## Finding the strain along [001] under uniaxial stress that gives VAsCl (Amm2) the wanted mean nearest-neighbour distance

The question here is at which strain along [001] under uniaxial stress the mean nearest-neighbour distance of VAsCl (Amm2) reaches 2.465 Å, within 0.001 Å. Calculations with PBE+D3(BJ) in the unnamed plane-wave code are used to answer it. The available settings are limited to -2.4, -1.6, -0.8 and 0 %, and no runs are possible between or beyond them.

The search begins at 0 %. The result is 2.473 Å. So far the result is too high. It is known that stretching a crystal usually moves its atoms apart, and this points to −0.8 % as the next setting. That run gives 2.470 Å.

The straight line through the last two points crosses the target at about −2.13 %. Running at −2.4 %, the closest available setting, gives 2.465 Å. The value falls within the tolerance of the target, which completes the search in three runs.

A complete record of the runs, kept in the order in which they were made, is given below.

\begin{tabular}{lr}
\hline
strain (\%) & mean nearest-neighbour distance (Å) \\
\hline
0 & 2.473 \\
-0.8 & 2.470 \\
-2.4 & 2.465 \\
\hline
\end{tabular}